### Selecting one of the crystals of space group Fm-3m by its volume per atom

We have 9 crystals of space group Fm-3m. We want one whose volume per atom is 13.7 Å³, give or take 0.9 Å³. The volume per atom comes from SCAN calculations in GPAW, one crystal after another.

The table below gives the mean atomic mass of all candidates. These values are known beforehand.

```json
[
  {"candidate": "K3Sb", "mean atomic mass (u)": 60},
  {"candidate": "Na3Sb", "mean atomic mass (u)": 48},
  {"candidate": "Rb3Sb", "mean atomic mass (u)": 95},
  {"candidate": "K3Bi", "mean atomic mass (u)": 82},
  {"candidate": "Li3In", "mean atomic mass (u)": 34},
  {"candidate": "K2SiF6", "mean atomic mass (u)": 24},
  {"candidate": "KLi3", "mean atomic mass (u)": 15},
  {"candidate": "LaMg3", "mean atomic mass (u)": 53},
  {"candidate": "Li3Sb", "mean atomic mass (u)": 36}
]
```

Earlier results for crystals of space group Fm-3m show that a higher mean atomic mass mostly goes with a larger volume per atom. This guides the choice.

We start with Rb3Sb. The result is 42.7 Å³. This is too high. So the next crystal should have a lower mean atomic mass. We take K2SiF6, with mean atomic mass 24 u. It gives 14.3 Å³. This crystal meets the target of 13.7 Å³. The search ends after two runs.